The question here is which of 12 crystals that contain gold has a density of states near the Fermi level of 0.26 states/eV per atom, within 0.01 states/eV per atom. We calculate the density of states near the Fermi level for one candidate at a time, using PBEsol+D3(BJ) in GPAW. Structural relaxation was done beforehand with PBEsol. We start from the known mean atomic mass of each candidate, listed here.

\begin{tabular}{lrr}
\hline
candidate & structure & mean atomic mass (u) \\
\hline
InAg7AuBi & Pm & 128 \\
InAuO2 & R-3m & 86 \\
GaAu5 & R32 & 176 \\
AuBi2Sb2 & Aea2 & 172 \\
InAuSe2 & R-3m & 117 \\
Cs2AgAuCl6 & Fm-3m & 78 \\
GaAuO2 & P6\_3/mmc & 75 \\
InAg7AuSn & Pm & 119 \\
CuAuSb & Pmm2 & 127 \\
AlGaAu & half-Heusler & 98 \\
La2Au4HgGe & R-3m & 167 \\
CuAu3Sn4 & C2/m & 141 \\
\hline
\end{tabular}

For crystals that contain gold, earlier calculations show that the density of states near the Fermi level is mostly higher where the mean atomic mass is higher. We made use of this trend when choosing candidates.

Our first candidate, InAuO2, gives a density of states near the Fermi level of 0.17 states/eV per atom.

To bring the value up, we take InAuSe2, which has a higher mean atomic mass (117 u). This gives 0.51 states/eV per atom.

The next candidate is chosen with a straight line through the last two results, which meets the target at a mean atomic mass of about 94 u. This is closest to AlGaAu (98 u), which gives 0.29 states/eV per atom.

After three runs, the search ends without a match. The results so far and the rule that guided the search both point to a wanted crystal with a mean atomic mass between 86 u and 98 u, but none of the candidates not yet tried falls in that range. The closest result was that of AlGaAu, at 0.29 states/eV per atom.